So here's the problem: for Co (fcc), what pressure gives a volume per atom of 10.1 Å³, to within 0.1 Å³? We'll work it out with PBE calculations in SIESTA. Runs exist for 0, 5, 10 and 20 GPa. Those are the only settings we can pick from.

Our first setting is 0 GPa, and it gives 10.9 Å³. The current value is too high. It is known that pressure lowers the volume per atom. Following that, the next setting is 5 GPa, with a result of 10.7 Å³.

A straight line through the last two results hits the target at roughly 20.0 GPa. The nearest setting to that is 20 GPa, which gives 10.1 Å³. So the result falls within the tolerance, and the search is finished after three runs.

Putting it all together, this table shows each run in the sequence we did them.

```
pressure (GPa)  volume per atom (Å³)
0                               10.9
5                               10.7
20                              10.1
```